The aim is to find, among 10 films with (110) faces that contain nickel, one with a maximum atomic spin moment of 1.9 μB to within 0.1 μB. I compute the maximum atomic spin moment for one candidate at a time using PBEsol in Quantum ESPRESSO 7.5. The density of states near the Fermi level of each candidate is known from earlier calculations and is listed in the table below.

```
candidate      crystal structure                    film  DOS within 0.2 eV of the Fermi level (states/eV per atom)
NiPt(110)                 P4/mmm                   9.5 Å                                                      1.547
MnFe2Ni3(110)               Pmmm                   4.0 Å                                                      0.847
Ni2Cu(110)                     –  7 Å, Cu at the surface                                                      1.219
Co2Ni(110)                I4/mmm                   5.2 Å                                                      1.486
CoNi2Cu2(110)             I4/mmm                   6.9 Å                                                      1.367
Fe3Ni2(110)                 C2/m                   3.8 Å                                                      1.040
MnCoNiSi(110)                  –  8 Å, Ni at the surface                                                      0.534
Ni4PdPt(110)                   –  8 Å, Pd at the surface                                                      1.678
Fe2Ni(110)                  Cmme                   5.8 Å                                                      1.078
MnNi(110)              CsCl type                   4.1 Å                                                      0.651
```

Earlier results for films with (110) faces that contain nickel show that those with a higher density of states near the Fermi level mostly have a smaller maximum atomic spin moment. I use this trend to guide the choice of the next candidate.

The first candidate is MnNi(110), for which I obtain 3.5 μB. The value lies above the target, so I select Fe2Ni(110), with a higher density of states near the Fermi level of 1.078 states/eV per atom. I find 2.8 μB. From a linear estimate based on the last two results, I expect the target near a density of states near the Fermi level of 1.627 states/eV per atom. The nearest remaining candidate is Ni4PdPt(110), at 1.678 states/eV per atom, which yields 0.8 μB. Drawing a straight line through the two most recent results, I place the target at a density of states near the Fermi level of about 1.348 states/eV per atom. Among those left, CoNi2Cu2(110) (1.367 states/eV per atom) lies nearest and gives 1.9 μB. This crystal is the one sought, as its value is close enough to 1.9 μB to meet the tolerance.